For Hf2SiSnO8 (I-4m2), I searched for the biaxial strain in the (001) plane that brings the in-plane stress to 7.6 GPa ± 0.9 GPa. All runs used LAK in VASP 6.6.1. Calculations can be carried out at -3, -1.5, +1.5 and +3 % and at no other setting.

I began with a run at -3 %, which gave -12.6 GPa. At this point the result is too low. I know that more stretching needs more tensile stress, so the next setting to try is -1.5 %. It gave -5.9 GPa.

From a straight line through the last two runs I expected the target near +1.5 %. The run at +1.5 %, the nearest setting, gave 5.2 GPa. I continued in the same direction to +3 %, since the previous step had not gone far enough. It gave 9.7 GPa. I found no setting that gives 7.6 GPa within the tolerance. The settings +1.5 % and +3 % are adjacent, and their results lie on either side of the target without reaching it. Of the two, +3 % comes closest with 9.7 GPa. Interpolating linearly, the target would be reached at about +2.3 %.